### Screening of sheets that contain bromine for ionisation energy

Which of 11 sheets that contain bromine has an ionisation energy of 6.032 eV, within 0.060 eV? The ionisation energy is calculated for one candidate at a time with rVV10 in the unnamed code.

The table lists the band gap of each candidate as obtained in earlier calculations.

```
candidate           form  band gap (eV)
Ge2BrN      single layer            1.1
MnNiBr2Cl2  single layer            0.3
BiBrO       single layer            2.3
CrSBr           2 layers            0.5
GePbI2Br2   single layer            2.0
NiBr2           3 layers            0.7
NbBr2O          2 layers            0.8
PbBr2       single layer            2.7
MoTe4Br         2 layers            0.9
InBiI2Br4       3 layers            1.9
GeSnI2Br2   single layer            1.6
```

In earlier results for sheets that contain bromine, those with a larger band gap mostly showed a higher ionisation energy. Candidates are chosen with this in mind.

For NbBr2O, the first candidate, the ionisation energy comes out as 5.829 eV.

Since the value is too low, Ge2BrN follows, with its larger band gap of 1.1 eV. The result is 5.672 eV.

The value for Ge2BrN runs against the expected trend, and band gap alone does not determine the outcome. To raise the result, GeSnI2Br2, with a larger band gap of 1.6 eV, is calculated next: 6.045 eV.

This crystal is therefore the one sought, and the search ends.